Searching among crystals of the CdI2 type for a target Drude plasma energy

Out of 11 crystals of the CdI2 type, we wanted the one whose Drude plasma energy is 7.4 eV, give or take 0.2 eV. Each candidate was calculated in turn with r2SCAN, using the unnamed plane-wave code. Earlier calculations give the Fermi velocity for every candidate, listed here:

| candidate | mean Fermi velocity (×10⁵ m/s) |
|---|---|
| Cu2Ir | 4.310 |
| Ti2N | 2.258 |
| PtRu2 | 5.433 |
| Zr2N | 2.687 |
| Sn2O | 10.169 |
| Ta2Si | 4.942 |
| Cu2Pt | 8.805 |
| CdSi2 | 11.652 |
| Ta2Nb | 3.966 |
| TiW2 | 3.794 |
| Hf2N | 3.380 |

Among crystals of the CdI2 type, a higher Fermi velocity has mostly gone with a higher Drude plasma energy in earlier results. I used that to guide the choice.

1. The first candidate is Zr2N, and its Drude plasma energy comes out at 3.9 eV.
2. The result is below the target. I therefore moved to a crystal with a higher Fermi velocity, namely Sn2O (10.169 ×10⁵ m/s), which gives 7.8 eV.
3. A linear estimate from the last two runs gives a Fermi velocity of roughly 9.402 ×10⁵ m/s. The nearest crystal still available is Cu2Pt (8.805 ×10⁵ m/s), with a result of 7.4 eV.

This crystal is the answer, since its result is within the tolerance of the target.